**Search over biaxial strain in the (010) plane for a wanted maximum atomic spin moment of Fe3Ni5Pt4 (Amm2)**

The maximum atomic spin moment of Fe3Ni5Pt4 (Amm2) is to reach 3.112 μB within 0.004 μB. The biaxial strain in the (010) plane needed is found by calculations with PBEsol in Quantum ESPRESSO. Calculations can be run at 0, +1.5, +3 and +4.5 % and at no other settings.

Run 1 at +1.5 %: 3.063 μB. The result is too low, but a single run does not give the direction. At +4.5 %: 3.114 μB. The search is complete after two runs, as this result lies within tolerance.